It was to be determined which of 10 crystals of space group Imm2 has a maximum zone-centre phonon frequency without LO shift of 694 cm⁻¹ within 20 cm⁻¹. Candidates were calculated one after the other using UPET 0.3.1 at the PET-OMAD-S level. The table below gives the mean nearest-neighbour distance of each candidate, as obtained in earlier calculations.

| candidate | mean nearest-neighbour distance (Å) |
|---|---|
| KYPdO3 | 2.11 |
| Si9Ge | 2.35 |
| NbMo | 2.73 |
| Si2SnPbC2 | 2.22 |
| Ti2VMoN2 | 1.98 |
| Ga4InP5 | 2.37 |
| Ga2In3As2P3 | 2.49 |
| Zn3Hg2SeS4 | 2.38 |
| Al2InP3 | 2.39 |
| AlCuPt | 2.60 |

For crystals of space group Imm2, it was found earlier that the maximum zone-centre phonon frequency without LO shift is mostly lower where the mean nearest-neighbour distance is larger. This trend is used in selecting candidates. Zn3Hg2SeS4 was calculated first, yielding a maximum zone-centre phonon frequency without LO shift of 302 cm⁻¹. A result below the target was obtained, so Ti2VMoN2 was selected, having a smaller mean nearest-neighbour distance of 1.98 Å. The calculation gave 692 cm⁻¹. This crystal is therefore the one that was sought, and the search is ended.